Goal: find which of 10 crystals that contain nickel has a minimum optical phonon frequency of 165.51 cm⁻¹, within 10.00 cm⁻¹. The minimum optical phonon frequency is calculated for one candidate at a time with rev-vdW-DF2 in VASP 6.6.1. The candidates, with mean nearest-neighbour distance as known from earlier calculations:

| candidate | structure | mean nearest-neighbour distance (Å) |
|---|---|---|
| NiO | P4/nmm | 1.902 |
| InNi2Au | P4/mmm | 2.699 |
| NiI2 | CdI2 type | 2.721 |
| NiO2 | CdI2 type | 1.877 |
| NiH2O2 | P-3m1 | 1.198 |
| NiBr2 | R-3m | 2.533 |
| NiI2 | R-3m | 2.721 |
| NiTe2 | CdI2 type | 2.591 |
| NiCl2 | CdI2 type | 2.385 |
| NiPd3 | Cu3Au type | 2.704 |

In crystals that contain nickel, mean nearest-neighbour distance is a useful guide, since earlier results mostly pair a larger mean nearest-neighbour distance with a lower minimum optical phonon frequency.

First candidate: InNi2Au, with a minimum optical phonon frequency of 95.47 cm⁻¹. Since the value is too low, NiCl2 is tried next for its smaller mean nearest-neighbour distance of 2.385 Å. It gives 170.45 cm⁻¹. Found after two runs: this crystal is within the tolerance of the target value.